The search covers 11 crystals that contain gallium for a minimum direct gap of 0.79 eV ± 0.05 eV. Each candidate is calculated separately with PBE in the unnamed plane-wave code.

The candidates and their mean nearest-neighbour distances, from earlier calculations:

| candidate | structure | mean nearest-neighbour distance (Å) |
|---|---|---|
| Ga3As2P | P3m1 | 2.4336 |
| Ga2InP3 | P3m1 | 2.4106 |
| Ga5As2P3 | R3m | 2.4035 |
| GaInAsP | I2_12_12_1 | 2.4746 |
| Sc3AlGaN5 | Imm2 | 2.1458 |
| Al2GaInP4 | P-4m2 | 2.4115 |
| Al3Ga2InN6 | P3m1 | 1.9374 |
| AlGa3P4 | Amm2 | 2.3829 |
| Ba2TaGaO6 | P4/mmm | 2.1574 |
| GaInP2 | Pmn2_1 | 2.4269 |
| Ca4LiGaAs4 | Cm | 2.6842 |

For crystals that contain gallium, earlier results link a larger mean nearest-neighbour distance to a smaller minimum direct gap in most cases. This trend guides which candidate comes next.

The search starts with GaInAsP: minimum direct gap is 0.30 eV. The result is below target. Next is AlGa3P4, with a smaller mean nearest-neighbour distance of 2.3829 Å, giving 1.63 eV. From a straight line through the last two points, the target lies at a mean nearest-neighbour distance of roughly 2.4408 Å. Ga3As2P, with 2.4336 Å, comes closest and gives 0.52 eV. A straight-line estimate gives a mean nearest-neighbour distance of about 2.4213 Å. Of the remaining candidates, GaInP2 at 2.4269 Å is nearest. Result: 0.81 eV. The result lies within the tolerance, so the search stops at this crystal.